Goal of this search: a lattice parameter c of 5.930 Å for Al2SbAs (P-4m2), with a tolerance of 0.005 Å. The setting varied is share of As replaced by P. Calculations use PET-MAD-S 1.6 in UPET 0.3.1. The choice of settings is fixed. Calculations can be done at 0, 25, 50, 75 and 100 %, and at no other values.

At 75 %, the first run gives 5.904 Å.

The result is too low. One run says nothing about direction. So 25 % is tried. The result is 5.951 Å.

A straight line through the last two runs reaches the target near 47 %. The closest available setting is 50 %. It gives 5.927 Å.

It meets the tolerance. In total the search took three runs.